Finding the pressure that sets the lattice parameter c of CsSrBr3 (P1)

The target is a lattice parameter c of 5.994 Å for CsSrBr3 (P1), within 0.020 Å. The setting to vary is the pressure. Each run uses PET-OMat-S in UPET 0.3.1. The available settings are 0, 1, 2 and 4 GPa, and no others.

We begin at 0 GPa and get 6.038 Å.

The current value is too high. Physics tells us that pressure usually shortens the lattice parameters. This points to 1 GPa, which gives 5.923 Å. The search ends without a match. 5.994 Å falls between the results of the neighbouring settings 0 GPa and 1 GPa, but neither is within the tolerance. The closest is 0 GPa, at 6.038 Å. Interpolating in a straight line gives about 0.4 GPa.